Which of 11 crystals of two elements has an effective hole mass of 0.08 mₑ, within 0.02 mₑ? We calculate the effective hole mass for one candidate at a time, with PBE in FLEUR MaX-R8.1. Before these calculations, the structures had been relaxed with r2SCAN.

Past calculations have worked out the band gap for each of these crystals. The table below collects them.

```
candidate     structure  band gap (eV)
BeTe        zinc blende           2.02
Li2Te      antifluorite           2.50
MgO           rock salt           4.85
Be2C       antifluorite           1.17
LiI           rock salt           4.29
GaAs           wurtzite           0.47
KI            CsCl type           3.33
AlP         zinc blende           1.60
Na2Te      antifluorite           2.09
Li3Sb          P6_3/mmc           0.49
AlAs           wurtzite           1.72
```

The choice follows a trend seen in earlier results for crystals of two elements. In these crystals, the effective hole mass mostly rises with the band gap. A larger band gap usually means a larger effective hole mass.

1. The search begins with KI. The calculation gives 0.85 mₑ.
2. Too high. GaAs has a smaller band gap, namely 0.47 eV, so it comes next. It gives 0.09 mₑ.

The result is within the tolerance of the target value. This crystal is the answer.